Which of 12 crystals of space group Amm2 that contain nitrogen has a maximum zone-centre phonon frequency without LO shift of 731 cm⁻¹, within 30 cm⁻¹? We calculate the maximum zone-centre phonon frequency without LO shift candidate by candidate with PET-OMAD-S in UPET.

For each candidate we already know the mean atomic mass, given below:

```
candidate  mean atomic mass (u)
TaW3N4                    98.56
Zr2HfTiN2                 72.80
ZrNb3CN3                  53.00
Al3B3SbN5                 25.43
HfTi3CN                   58.02
Ta2WCN2                   97.63
TaNb4CN4                  62.06
TiW2CN2                   75.93
NbW2CN2                   83.44
MoPN3                     33.79
Ta3Nb2N5                  79.87
Al3B3PN5                  17.87
```

Among crystals of space group Amm2 that contain nitrogen, a higher mean atomic mass has mostly gone together with a lower maximum zone-centre phonon frequency without LO shift in earlier results, and the search makes use of this.

Candidate one is Al3B3PN5, which yields 1371 cm⁻¹. The result lies above the target. We move to a higher mean atomic mass and choose TiW2CN2 (75.93 u), which yields 666 cm⁻¹. A straight line through the two latest results points to a mean atomic mass near 70.58 u. Of the candidates left, Zr2HfTiN2 (72.80 u) fits best. It gives 593 cm⁻¹. For Zr2HfTiN2 the value moves the wrong way. The mean atomic mass guides the search only in part, and we continue. To raise the result, we pick HfTi3CN, whose mean atomic mass is lower at 58.02 u. The calculation gives 664 cm⁻¹. From a linear estimate through the last two points, the target lies at a mean atomic mass of about 44.07 u. ZrNb3CN3, at 53.00 u, comes closest and returns 706 cm⁻¹. The value meets the target of 731 cm⁻¹ within the tolerance, so this crystal is the one we want.